Among 13 crystals of space group P2_1, a crystal with a band gap of 4.53 eV within 0.20 eV is sought. The candidates are calculated one after another with r2SCAN in VASP. The geometries used here had been obtained beforehand by relaxation with PBEsol. Known values of the mean atomic mass for the candidates are collected in the following table.

| candidate | mean atomic mass (u) |
|---|---|
| VCoSi2 | 41.51 |
| ScAlInN3 | 38.13 |
| CoPdGe2 | 77.65 |
| AlNO4 | 17.50 |
| YNbO4 | 40.97 |
| NaCaSiHO4 | 19.52 |
| InCo2Sb | 88.61 |
| YAlGaN3 | 37.94 |
| FePdAs2Se2 | 78.34 |
| PdRuGe2 | 88.19 |
| ScTaO4 | 48.32 |
| Ir2SbAsS2 | 107.54 |
| SiGeN2O | 28.95 |

Earlier results for crystals of space group P2_1 show that those with a higher mean atomic mass mostly have a smaller band gap. This trend was used to guide the choice of candidates. For Ir2SbAsS2, the first crystal calculated, the band gap comes out as 1.42 eV. This result is too low, so a crystal with a lower mean atomic mass is taken next: FePdAs2Se2, with a mean atomic mass of 78.34 u. It gives 0.42 eV. The value for FePdAs2Se2 does not follow the rule of thumb and lies further from the target. Other factors besides the mean atomic mass must therefore play a role, and the search goes on. To raise the result, a crystal with a lower mean atomic mass is selected: NaCaSiHO4 (19.52 u). Its calculation yields 5.28 eV. A straight-line estimate through the latest two results gives a mean atomic mass of about 28.60 u. Of the candidates not yet calculated, SiGeN2O lies nearest, at 28.95 u, and yields 4.43 eV. The target of 4.53 eV is reached within the tolerance, and the search was completed after four runs with this crystal.